### Search among crystals of space group R3c for a given minimum direct gap

This search covers 9 crystals of space group R3c, and the aim is a minimum direct gap of 5.3 eV within 0.1 eV. Candidates are calculated one by one with G0W0@PBE in VASP. Structures used here come from an earlier relaxation with PBE. Each candidate's mean atomic mass, known beforehand, appears in the table below.

| candidate | mean atomic mass (u) |
|---|---|
| ScBiO3 | 60.4 |
| ScInO3 | 41.6 |
| LiTaO3 | 47.2 |
| ScGaO3 | 32.5 |
| ZnGeO3 | 37.2 |
| LiNbO3 | 29.6 |
| MgSiO3 | 20.1 |
| ScAlO3 | 24.0 |
| AlGaO3 | 28.9 |

For crystals of space group R3c, earlier results point to a link: a higher mean atomic mass usually comes with a smaller minimum direct gap. The search uses this as a guide.

The search opens with MgSiO3, which gives 7.8 eV. With the result too high, ScInO3 is chosen for its higher mean atomic mass of 41.6 u. It yields 4.0 eV. Drawing a straight line through the two latest results gives a mean atomic mass of about 34.2 u. Among the remaining crystals, ScGaO3 (32.5 u) is nearest, with a result of 5.2 eV. That value lies close enough to 5.3 eV, and this crystal ends the search after three runs.